Among 14 crystals of three elements, which one has a Young's modulus equal to 368.27 GPa, to within 10.00 GPa? We answer this by calculating the Young's modulus of candidates in turn, using PBEsol in VASP. We begin with the volume per atom of each candidate, known from previous calculations and set out below.

| candidate | structure | volume per atom (Å³) |
|---|---|---|
| Zr2PN | P4/mmm | 15.039 |
| ZnAgPt2 | Pmmm | 14.913 |
| LuZrRu2 | Heusler | 17.255 |
| K2PtH6 | Fm-3m | 14.542 |
| Y3InN4 | P4/mmm | 13.934 |
| Sc4CN3 | Pm-3m | 11.489 |
| Al5GaN6 | R3 | 10.612 |
| WSi3C4 | P3m1 | 10.946 |
| ZnSiO3 | R3c | 8.439 |
| Na8Se3S | Pm-3m | 24.997 |
| CsYF4 | R-3m | 17.968 |
| Ga2InP3 | P3m1 | 21.804 |
| TiMoN2 | Pmm2 | 9.610 |
| HfTaB2 | P4/mmm | 12.672 |

We are guided by earlier results for crystals of three elements: within this group, a larger volume per atom mostly goes with a lower Young's modulus. The search opens with Sc4CN3, which gives 340.17 GPa. Too low, so a smaller volume per atom is wanted. We take Al5GaN6 (10.612 Å³), which yields 294.51 GPa. The value for Al5GaN6 lies further from the target than before. The volume per atom is evidently not all that counts, and we proceed. To bring the value up, we move to ZnSiO3, whose volume per atom of 8.439 Å³ is smaller. Its result is 366.11 GPa. That matches the target of 368.27 GPa, so this crystal is the one sought.